Locating the biaxial strain in the (001) plane at which SiO2 (C2) attains a given band gap

The aim here is to find the biaxial strain in the (001) plane for which SiO2 (C2) has a band gap of 5.75 eV, within 0.01 eV, using PBE calculations in GPAW. Runs are limited to -1.5, -0.75, 0, +0.75 and +1.5 %, and no intermediate settings are available.

At 0 %, the starting point, the result is 5.67 eV.
Because this is below the target and one run cannot show the trend, a second run at +0.75 % is needed. It yields 5.61 eV.
The last two results define a straight line that meets the target at about -1.00 %. At -0.75 %, the nearest setting available, the value is 5.72 eV.
Drawing a straight line through the two most recent points gives about -1.16 % for the target. The closest setting we can use is -1.5 %, and it yields 5.75 eV.
The result is within the tolerance of the target value, so no further runs are needed.

For reference, every run discussed so far is summarised below, in the order in which it was made.

```json
[
  {"strain (%)": 0, "band gap (eV)": 5.67},
  {"strain (%)": 0.75, "band gap (eV)": 5.61},
  {"strain (%)": -0.75, "band gap (eV)": 5.72},
  {"strain (%)": -1.5, "band gap (eV)": 5.75}
]
```